## Which of the crystals of three elements meets the formation energy requirement

Out of 11 crystals of three elements, one with a formation energy of −1.67 eV/atom is wanted, within 0.09 eV/atom. The formation energy of each candidate is calculated separately, with MACE-MPA-0+D3(BJ) in MACE. The known mean atomic mass of all candidates is listed below.

\begin{tabular}{lr}
\hline
candidate & mean atomic mass (u) \\
\hline
In4Se3S (R3m) & 91.0 \\
InAlN2 (P3m1) & 42.5 \\
BiSbTe3 (C2/m) & 142.7 \\
Al2TeO6 (P-42\_1m) & 30.8 \\
MgSnO2 (P4mm) & 43.8 \\
ZrTiO4 (R-3m) & 33.8 \\
BiBrO (P4/nmm) & 101.6 \\
ZnCO3 (R-3c) & 25.1 \\
Cs3GaO3 (C2/m) & 73.8 \\
AlGa5Sb6 (C222) & 92.2 \\
Sr2In2O5 (Ima2) & 53.9 \\
\hline
\end{tabular}

Since earlier results for crystals of three elements mostly pair a higher mean atomic mass with a higher formation energy, the mean atomic mass of each candidate serves as a guide to its formation energy. Starting with InAlN2, the calculated formation energy is −0.70 eV/atom. That is too high. A candidate with a lower mean atomic mass is needed, so ZnCO3 (25.1 u) comes next and gives −1.61 eV/atom. With this result, the search for a crystal near −1.67 eV/atom is complete.